# A target band gap among crystals of three elements

Among 13 crystals of three elements, we look for one with a band gap of 1.49 eV, within 0.20 eV. The band gap is calculated for one candidate at a time with GLLB-SC in GPAW. The atomic positions and cell shapes come from an earlier relaxation with PBE+D3(BJ), a different method from the one used for the values themselves. The mean atomic mass of every candidate is already known and is listed in the table below.

| candidate | mean atomic mass (u) |
|---|---|
| Sb4Se3S3 (Pm) | 82.0 |
| As4P3Br3 (Cm) | 63.2 |
| ZrHfS6 (Pm) | 57.8 |
| NbSe2Br2 (P-1) | 82.1 |
| ZrHfCl8 (P2) | 55.3 |
| Li2TeO3 (C2/c) | 31.6 |
| InBiSe3 (R3m) | 112.1 |
| MoTeSe (P-3m1) | 100.8 |
| Ga2TeSe (P-3m1) | 86.5 |
| KNbCl6 (F-43m) | 43.1 |
| WMo4S10 (Cm) | 59.2 |
| ZrBr2Cl2 (P-1) | 64.4 |
| HfSeS (R3m) | 96.5 |

Earlier results for crystals of three elements show that those with a higher mean atomic mass mostly have a smaller band gap. This trend guides the choice among the candidates. We start with Li2TeO3. Its band gap is 5.40 eV. To bring the value down toward the target, we take NbSe2Br2, with a higher mean atomic mass of 82.1 u. Its result is 1.62 eV. That result lies within the tolerance, which makes this crystal the one being sought. The search ends after two runs.